**The mean nearest-neighbour distance of MgSiGeSnN4 (Cm) as a function of biaxial strain in the (001) plane**

We determine the biaxial strain in the (001) plane at which the mean nearest-neighbour distance of MgSiGeSnN4 (Cm) reaches 1.850 Å, within 0.001 Å, using PET-OMAD-S calculations in UPET. Calculations are available only at -1, 0, +1 and +2 %.

The calculation at +1 %, the starting point, gives 1.854 Å.

It is known that stretching a crystal usually moves its atoms apart. As the result was too high, the search moved to 0 % and obtained 1.850 Å. This value falls within the tolerance, and no further runs are needed.